# Maximum zone-centre phonon frequency without LO shift as a selection criterion for crystals that contain arsenic

A crystal is sought among 14 crystals that contain arsenic whose maximum zone-centre phonon frequency without LO shift lies within 20.0 cm⁻¹ of 615.2 cm⁻¹. The candidates are calculated in turn with MACE-MPA-0, run in MACE. Earlier calculations have already determined the mean nearest-neighbour distance of each candidate. These values are listed here.

\begin{tabular}{lrr}
\hline
candidate & structure & mean nearest-neighbour distance (Å) \\
\hline
AlGa3Sb3As & P3m1 & 2.6092 \\
Hf2InFe4As & R-3m & 2.5316 \\
AlIn4As2P3 & Cm & 2.5234 \\
RbMg4As2P & P4/mmm & 2.7803 \\
Mg4As2S & P4/mmm & 2.6468 \\
CaZn2SbAs & P3m1 & 2.7170 \\
Ga2SbAs & P-4m2 & 2.5592 \\
NiSiAs & half-Heusler & 2.4670 \\
Na3AsH6O7 & R3 & 1.4590 \\
GaIn4As2P3 & R3m & 2.5701 \\
Ga2AsP & P-4m2 & 2.4168 \\
Rb2Ca2SbAs & P4mm & 3.2314 \\
Na5Sr2As3 & I4/mmm & 3.1128 \\
TaCd2SbAs4 & Pmm2 & 2.5954 \\
\hline
\end{tabular}

For crystals that contain arsenic, earlier results suggest that a larger mean nearest-neighbour distance usually comes with a lower maximum zone-centre phonon frequency without LO shift, so the choice follows that trend.

The first candidate is AlGa3Sb3As. Its maximum zone-centre phonon frequency without LO shift comes out as 293.5 cm⁻¹. Since the value falls short of the target, we turn to a crystal with a smaller mean nearest-neighbour distance, Ga2AsP (2.4168 Å). Its result is 328.0 cm⁻¹. A candidate with a smaller mean nearest-neighbour distance should bring the value up. The next one is Na3AsH6O7, whose mean nearest-neighbour distance is 1.4590 Å, and it gives 3155.4 cm⁻¹. Taken together, the results so far and the rule that guided the search place the wanted crystal at a mean nearest-neighbour distance between 1.4590 Å and 2.4168 Å. None of the untried candidates falls in that range, so the search ends without a match. The closest result was that of Ga2AsP, at 328.0 cm⁻¹.